**Tuning the lattice parameter a of MoSi2 (I4/mmm) through the pressure**

To find the pressure at which MoSi2 (I4/mmm) attains a lattice parameter a of 3.192 Å, within 0.003 Å, we performed a series of PET-OMAD-S calculations with UPET. Since runs are possible only at 0, 3, 6 and 12 GPa, the answer is restricted to these values.

The first calculation, at 6 GPa, gives 3.158 Å. It is known that pressure usually shortens the lattice parameters. As the current result was too low, this pointed to 3 GPa as the next setting, and the run there gave 3.173 Å.

Drawing a straight line through the last two points suggests that the target is reached at roughly −0.8 GPa. At the nearest available setting, 0 GPa, the calculation yields 3.190 Å. This is close enough to the target of 3.192 Å to fall within the tolerance, which ended the search.